Tuning the volume per atom of BN (zinc blende) through the biaxial strain in the (111) plane

The goal is to find the biaxial strain in the (111) plane at which the volume per atom of BN (zinc blende) comes to 6.35 Å³, give or take 0.03 Å³. The tool for this is PBE, run in SIESTA. Runs were possible at a fixed set of values, namely -1.5, 0, +1.5 and +3 %.

At 0 %, the first calculation yields 6.02 Å³.

The value stands too low at this point. Because stretching a crystal usually gives it more volume, the right move is clear. The search goes to +3 %. There it finds 6.36 Å³. This result is close enough to the target of 6.35 Å³. The search is over after two runs.